For Ga2In2TeSe3 (Cm), the biaxial strain in the (100) plane is sought at which the density comes to 5.27 g/cm³, with a tolerance of 0.01 g/cm³. The runs are PBE+D3(BJ) calculations performed in the unnamed code. Calculations can be carried out only at 0, +1, +2 and +3 %.

The initial run is made at 0 % and yields 5.40 g/cm³. The current value is too high. It is known that stretching a crystal usually lowers its density. The search therefore moves to +1 %, which yields 5.33 g/cm³. A straight line through the last two runs reaches the target at about +1.9 %. The nearest available setting, +2 %, gives 5.27 g/cm³. This value meets the target of 5.27 g/cm³ within the tolerance, and no further run is needed.